The aim is to find the biaxial strain in the (0001) plane at which Ba2Mn2Sb2O (P6_3/mmc) has a mean nearest-neighbour distance of 2.514 Å, to within 0.001 Å. The runs use PBEsol in VASP 6.6.1. The choice is limited to -1, 0, +1 and +2 %. Settings in between can't be run.

The search begins at 0 %, with a result of 2.522 Å. So far the result is too high. We know that stretching a crystal usually moves its atoms apart. That points to −1 %, which gives 2.514 Å. That is within the tolerance, so the search stops here.